**Tuning the in-plane stress of GaAlN2 (P3m1) by biaxial strain in the (0001) plane**

At which biaxial strain in the (0001) plane does the in-plane stress of GaAlN2 (P3m1) come to -4.1 GPa, within 0.9 GPa? Calculations with PET-OMAD-S, run in UPET, are used to settle this. Runs are possible only at the following settings: -2, -1, +1 and +2 %.

The initial run is made at +2 % and returns 8.1 GPa. It is known that more stretching needs more tensile stress. With the value so far too high, the workflow continues on the side this indicates and calculates +1 %, which yields 4.2 GPa. Following a straight line through the previous two runs, the target should lie near -1.1 %. The nearest setting that can be used is -1 %, and it yields -4.4 GPa. The result is within the tolerance, so the workflow accepts it and stops the search.